Screening crystals that contain zinc for a given bulk modulus

The question is which of 8 crystals that contain zinc has a bulk modulus within 5.00 GPa of 52.23 GPa. PET-OMat-S calculations in UPET 0.3.1 are done for one candidate at a time.

The following table gives the volume per atom of every candidate. These values come from earlier calculations.

\begin{tabular}{lrr}
\hline
candidate & structure & volume per atom (Å³) \\
\hline
Zn6TeSe5 & P3m1 & 24.608 \\
Zr2ZnInNi & Cmmm & 18.428 \\
MnZn3Te3Se & Amm2 & 28.496 \\
ZnAg2SiTe4 & I-4 & 30.722 \\
ZnCrSe2 & P3m1 & 24.076 \\
ZnCo3N & Pm-3m & 10.497 \\
ZnIn2SeS3 & Cm & 25.652 \\
Mg3ZnSi4N8 & P1 & 10.780 \\
\hline
\end{tabular}

Among crystals that contain zinc, a larger volume per atom has mostly gone together with a lower bulk modulus in earlier results, and the choice was made accordingly.

The first candidate is Mg3ZnSi4N8, with a bulk modulus of 171.35 GPa. The result is too high, so a crystal with a larger volume per atom is chosen next: ZnIn2SeS3, with 25.652 Å³. It gives 38.46 GPa. From the last two results, a linear estimate gives roughly 24.111 Å³ for the volume per atom. The candidate left that comes nearest is ZnCrSe2 (24.076 Å³). It gives 54.40 GPa. Since the result agrees with 52.23 GPa, this crystal is the one that was looked for.